In this example we ask which of 13 crystals that contain oxygen has a volume per atom of 11.110 Å³, within 0.300 Å³. The volume per atom is calculated for one candidate at a time, using PBEsol in VASP 6.6.1. Before we begin, we collect the known values of mean atomic mass for all candidates in a table.

```
candidate  structure  mean atomic mass (u)
TaBiO4         P-4m2                 75.65
MgZnGe2O4       P3m1                 37.37
KLaHfSnO6       P4mm                 57.12
BaCoSeO         Cmcm                 72.81
SiCO4           Cmmm                 17.35
Sc3InO         Pm-3m                 53.14
TlSn2SbO6       Amm2                 65.96
Yb2SO         P4/mmm                 98.54
Mg4Ta2O9        P321                 40.21
NaLi3C2O6       C2/m                 13.65
Ca2FeCuO4     P4/mmm                 32.94
Zr2Al2O7        C2/m                 31.67
BaSrTa2O6       Amm2                 68.28
```

It helps to know a trend seen in earlier results for crystals that contain oxygen: a higher mean atomic mass usually comes with a larger volume per atom. We rely on this trend when picking candidates.

1. We begin with Sc3InO. Its volume per atom comes out as 17.004 Å³.
2. Because this is too high, the next run is for NaLi3C2O6, a crystal with a lower mean atomic mass (13.65 u). It yields 10.348 Å³.
3. A straight line through the last two results places the target at a mean atomic mass of about 18.17 u. Of the remaining candidates, SiCO4 comes nearest, with 17.35 u, and it gives 7.427 Å³.
4. The result for SiCO4 has moved away from the target, contrary to the rule of thumb. This shows that the mean atomic mass is not the only factor that matters. Since the value is too low, the next candidate should have a higher mean atomic mass. We take Mg4Ta2O9 (40.21 u) and find 11.199 Å³.

Its value matches the target of 11.110 Å³ within the tolerance, so this crystal is the one we sought.